### Selection among films with (0001) faces by work function

This section searches 11 films with (0001) faces for a work function of 4.65 eV within 0.03 eV, calculating one candidate after another with PBEsol in Quantum ESPRESSO 7.5.

For each candidate, the mean nearest-neighbour distance is available from earlier calculations. The values are these:

```
candidate       crystal structure                    film  mean nearest-neighbour distance (Å)
La(0001)                 P6_3/mmc                   8.8 Å                                3.531
V3S4(0001)                 P6_3/m                   4.8 Å                                2.242
Ag(0001)                      hcp                  11.8 Å                                2.863
MgAl2(0001)             CdI2 type                   7.2 Å                                2.960
Zr3N2(0001)                  R-3c                   5.2 Å                                2.092
Ru(0001)                      hcp                   4.2 Å                                2.510
Pb(0001)                      hcp                  11.7 Å                                3.385
Ge(0001)                      hcp                  12.5 Å                                2.896
Ti9InSn2(0001)                  –  7 Å, Sn at the surface                                2.842
Mn3Sn(0001)              P6_3/mmc                   8.5 Å                                2.518
ScZn3(0001)              P6_3/mmc                   8.6 Å                                2.682
```

For films with (0001) faces, earlier results indicate that the work function is mostly smaller where the mean nearest-neighbour distance is larger. The search uses this as a guide. La(0001) is calculated first. Its work function is 3.27 eV. Too low. Next: V3S4(0001), with a smaller mean nearest-neighbour distance (2.242 Å). Result: 4.67 eV. The tolerance is met, and this crystal is the one looked for. The search took two runs.